The question is which of 13 crystals that contain iodine has an effective hole mass of 0.841 mₑ, within 0.040 mₑ. The effective hole mass is calculated with PBEsol in GPAW, one candidate at a time. Each candidate has a known minimum direct gap from previous calculations. The table shows these values.

| candidate | structure | minimum direct gap (eV) |
|---|---|---|
| Rb3Ge3I6Br2Cl | Cm | 0.51 |
| Na3I2Br | P-6m2 | 3.13 |
| Na3Li3I2Cl4 | P2/m | 2.96 |
| Pb4IBr7 | Cm | 2.47 |
| KTlI2 | P-3m1 | 2.76 |
| NaAg3I4 | P-43m | 1.69 |
| Cs3I2Br | P4/mmm | 3.87 |
| RbSr2AsI2 | P-6m2 | 0.81 |
| Rb2SnPbI6 | P4/mmm | 0.52 |
| CsBaI3 | Pnma | 3.61 |
| GaCuI4 | I-4 | 1.65 |
| K2Ge2I3Br3 | Cm | 0.58 |
| Cs3I2Br | C2/m | 3.91 |

Earlier results for crystals that contain iodine show a trend. Those with a larger minimum direct gap mostly have a larger effective hole mass. This trend guides the choice of candidates.

Candidate one is Rb3Ge3I6Br2Cl. Its calculated effective hole mass is 0.073 mₑ. This lies below the target. Next is Na3I2Br, whose minimum direct gap is larger, at 3.13 eV. Its result is 0.846 mₑ. This matches the target of 0.841 mₑ within the tolerance. The search ends with this crystal.